### Matching a target maximum zone-centre phonon frequency without LO shift within crystals of three elements

The aim is to find, among 12 crystals of three elements, a crystal with a maximum zone-centre phonon frequency without LO shift of 395.54 cm⁻¹, to within 20.00 cm⁻¹. Each candidate is calculated in turn with MACE-MPA-0 in MACE.

The table below lists the mean nearest-neighbour distance of every candidate, taken from earlier calculations.

```
candidate,mean nearest-neighbour distance (Å)
CeAsO4 (I4_1/a),1.86
SiSn2Pb (P2_1/m),2.64
Ti3GeC2 (P6_3/mmc),2.22
TaNbS5 (P2/m),2.32
InNi4Ag (P-6m2),2.50
HfGeO4 (P2_1/c),1.94
Hf2AlSi2 (Immm),2.54
LiZnGe (P6_3mc),2.61
Al3P2N (P3m1),2.15
GaCuPt (half-Heusler),2.50
TiCrN2 (P2/m),2.03
PdPtSi2 (Cc),2.44
```

Within crystals of three elements, earlier results link a larger mean nearest-neighbour distance to a lower maximum zone-centre phonon frequency without LO shift in most cases. I let this steer the search. I start with HfGeO4, which gives 758.94 cm⁻¹. Too high. I pick PdPtSi2, with a larger mean nearest-neighbour distance of 2.44 Å, and get 350.16 cm⁻¹. Drawing a straight line through the last two points, I expect the target at a mean nearest-neighbour distance of roughly 2.38 Å. I pick TaNbS5 (2.32 Å) and get 395.54 cm⁻¹. This crystal fits the requirement. Search complete.